## Finding the pressure that gives LiZr2Hf (Pmm2) a chosen lattice parameter b

We want to find the pressure at which LiZr2Hf (Pmm2) has a lattice parameter b of 4.9147 Å, give or take 0.0060 Å. To do so, we run calculations with PBEsol in VASP. Only the following settings can be computed: 0, 1.5, 3, 4.5 and 6 GPa.

We begin at 0 GPa, which gives 5.0334 Å. The value so far is too high. Since pressure usually shortens the lattice parameters, the next setting to try is 3 GPa, on the side this points to. It gives 4.9699 Å. A linear estimate from the last two runs puts the target near 5.6 GPa. The nearest setting we can use is 6 GPa, and it yields 4.9177 Å. This result is within the tolerance, which brings the search to an end.